# The maximum zone-centre phonon frequency without LO shift of crystals that contain selenium: a screening for a target value

We seek a crystal with a maximum zone-centre phonon frequency without LO shift of 354.4 cm⁻¹, within 8.0 cm⁻¹, among 11 crystals that contain selenium. Each candidate is calculated in turn with Stillinger-Weber, using LAMMPS.

The mean atomic mass of each candidate needs no new calculation. It is given in the table below.

| candidate | structure | mean atomic mass (u) |
|---|---|---|
| Zn3CdHgSe5 | Imm2 | 90 |
| Zn3CdSeS3 | Cm | 60 |
| Cd6SeS5 | Cm | 76 |
| ZnCdTeSe | P3m1 | 96 |
| Cd8Te7Se | Pmm2 | 117 |
| Zn4Hg2Te4SeS | C2 | 107 |
| Zn5Te3Se2 | Cm | 87 |
| Cd5Te4Se | I-4m2 | 115 |
| Zn4Hg4SeS7 | P3m1 | 85 |
| Cd5Se2S3 | R3m | 82 |
| Cd4HgSe5 | P6_3mc | 105 |

In crystals that contain selenium, the maximum zone-centre phonon frequency without LO shift and the mean atomic mass have mostly varied in opposite directions in earlier results. The search relies on this tendency when choosing candidates. The first candidate is Zn3CdSeS3. Its maximum zone-centre phonon frequency without LO shift comes out as 448.9 cm⁻¹. Since the result is too high, a candidate with a higher mean atomic mass is chosen. Zn4Hg4SeS7 has a mean atomic mass of 85 u and gives 448.4 cm⁻¹. This result is too high. A crystal with a higher mean atomic mass is taken next. This is Zn4Hg2Te4SeS, with a mean atomic mass of 107 u, and it gives 396.0 cm⁻¹. The value exceeds the target, so the search moves to a higher mean atomic mass. The next candidate, Cd8Te7Se, has 117 u. It yields 229.8 cm⁻¹. The value falls short of the target, so the search moves to a lower mean atomic mass. The next candidate, Cd5Te4Se, has 115 u. It yields 237.1 cm⁻¹. The search ends without a match. The results so far and the rule that guided the search put the mean atomic mass of the wanted crystal between 107 u and 115 u. None of the untried candidates falls in that range. The closest result was that of Zn4Hg2Te4SeS, at 396.0 cm⁻¹.